**Finding the biaxial strain in the (100) plane that gives AlIn3AsN3 (Pm) a target density**

At which biaxial strain in the (100) plane does the density of AlIn3AsN3 (Pm) reach 5.77 g/cm³, within 0.02 g/cm³? Answered by PET-OMat-S+D3(BJ) calculations in UPET. Choice of setting is restricted to -2.4, -1.2, 0, +1.2 and +2.4 %.

At +1.2 % the result is 5.87 g/cm³.

The value is too high. Since stretching a crystal usually lowers its density, the next setting is +2.4 %, which gives 5.78 g/cm³.

That meets the target of 5.77 g/cm³ within tolerance after two runs. Search complete.